Using EAM in LAMMPS, I searched for the biaxial strain in the (010) plane that gives AgW3 (P2/m) a volume per atom of 16.61 Å³, within 0.03 Å³. Runs were possible only at 0, +1, +2 and +3 %, so the answer is limited to these settings.

The first run, at +2 %, gives 17.00 Å³.

The last result was too high. Since stretching a crystal usually gives it more volume, the target lies toward +1 %, and that run gave 16.82 Å³.

The last two runs, joined by a straight line, point to about -0.2 %. I take 0 % as the nearest setting and obtain 16.63 Å³.

That is close enough to the target of 16.61 Å³, and the search ends here.